**Finding the biaxial strain in the (001) plane that gives Si3SnO8 (Immm) the right band gap**

At what biaxial strain in the (001) plane does Si3SnO8 (Immm) arrive at a band gap of 5.80 eV, give or take 0.04 eV? The search below answers this with HSE06@PBE calculations in GPAW. All values refer to crystal structures that were relaxed beforehand with PBE. Runs are available at -3, -2, -1 and 0 % and at no other settings.

The first run, at -3 %, gives 6.04 eV. The search began at the edge of the range, where the result turned out too high. That narrowed the options to settings on one side only, and the following run, with -1 %, gives 5.51 eV.

On a linear estimate, the target lies at about -2.1 %. The nearest setting that can be used is -2 %, and it gives 5.78 eV. This is within the tolerance of the target value, so no further runs are needed.